A target formation energy among crystals that contain magnesium

Which of 10 crystals that contain magnesium has a formation energy of -0.42 eV/atom, within 0.09 eV/atom? We calculate the formation energy for one candidate at a time, with r2SCAN in VASP.

Each candidate comes with a known mean atomic mass, listed below.

| candidate | structure | mean atomic mass (u) |
|---|---|---|
| NaMgSb | P4/nmm | 56.35 |
| MgZn5Cd2O8 | Pm | 44.00 |
| Mg2CdPb | F-43m | 92.05 |
| MgScNO | P4/mmm | 24.82 |
| MgAu2GeSe4 | I-42m | 100.84 |
| MgZrCdGeO6 | R3 | 39.66 |
| MgCdS2 | P3m1 | 50.21 |
| Mg3ZnSeS3 | Pmm2 | 39.18 |
| LaMgAlO4 | I4mm | 36.31 |
| MgGa2SiAs4 | Ama2 | 61.44 |

For crystals that contain magnesium, earlier results link the two properties: when the mean atomic mass is higher, the formation energy is mostly higher. We choose candidates with this in mind. The first candidate is MgZn5Cd2O8. Its formation energy comes out as -1.67 eV/atom. Below the target. Next comes MgGa2SiAs4, with a higher mean atomic mass of 61.44 u. It gives -0.38 eV/atom. This is the crystal we are looking for, so the search ends.